# A crystal with a set band gap, sought among crystals that contain oxygen

Which of 12 crystals that contain oxygen has a band gap of 3.4 eV, within 0.1 eV? Candidates are calculated one after another with LDA, run in GPAW 26.7.0. Prior to these calculations, all structures had been relaxed with PBE.

Listed below is the mean atomic mass of each candidate, known beforehand.

| candidate | mean atomic mass (u) |
|---|---|
| Sc2Al3GaIn2O12 (R3) | 33 |
| Rb8NbGaO8 (C2/m) | 54 |
| KLiTa2O6 (R3) | 50 |
| Li2NbPO6 (R3) | 23 |
| ZrTiSn2O6 (Amm2) | 47 |
| KLaTi2O6 (Pmm2) | 37 |
| HfTi2O6 (C222) | 41 |
| LuGaAg2O4 (P1) | 66 |
| ScInO3 (R3c) | 42 |
| TiO2 (Pbca) | 27 |
| Si2SnCO8 (C2) | 26 |
| ScAl2InO6 (R3) | 31 |

The choice was guided by earlier results for crystals that contain oxygen: where the mean atomic mass is higher, the band gap is mostly smaller. First candidate: Sc2Al3GaIn2O12. Result: 3.2 eV. Too low. Next comes ScAl2InO6, whose mean atomic mass is lower (31 u). Result: 3.3 eV. This crystal meets the target. The search was completed in two runs.